Which of 9 crystals that contain carbon has a formation energy of −0.8230 eV/atom, within 0.0600 eV/atom? The formation energy is calculated with PBE in GPAW, one candidate at a time.

Earlier calculations already give the volume per atom of each candidate. The table below lists them.

<table>
<tr><th>candidate</th><th>structure</th><th>volume per atom (Å³)</th></tr>
<tr><td>Cu3SeC</td><td>Pmmm</td><td>14.02</td></tr>
<tr><td>ZrTiC</td><td>R3m</td><td>15.16</td></tr>
<tr><td>Si3Ge4C</td><td>P3m1</td><td>19.68</td></tr>
<tr><td>Ta2Nb4C3N3</td><td>P3m1</td><td>10.93</td></tr>
<tr><td>GeC</td><td>wurtzite</td><td>12.28</td></tr>
<tr><td>NbSbC2</td><td>P6_3mc</td><td>20.02</td></tr>
<tr><td>Cd3Pb3B2C2</td><td>P-6m2</td><td>19.80</td></tr>
<tr><td>Ta3NbC4</td><td>Pmmm</td><td>11.22</td></tr>
<tr><td>Ti4AlGeC2</td><td>P-6m2</td><td>13.72</td></tr>
</table>

Among crystals that contain carbon, a larger volume per atom usually goes with a higher formation energy. The search uses this as a guide.

The first candidate is Si3Ge4C. Its formation energy comes out at 0.3466 eV/atom.

This is above the target. A candidate with a smaller volume per atom should help, and Cu3SeC has one, at 14.02 Å³. Its result is 0.5351 eV/atom.

Against expectation, the result for Cu3SeC drifts away from the target. So the volume per atom is only part of the picture. The search carries on. To bring the value down, the search moved to a smaller volume per atom: Ta3NbC4, with 11.22 Å³, gave −0.6554 eV/atom.

That is too high, so the next candidate should have a smaller volume per atom. The choice is Ta2Nb4C3N3, whose volume per atom is 10.93 Å³. It gives −0.8524 eV/atom.

The result falls within the tolerance. This is the crystal the search set out to find.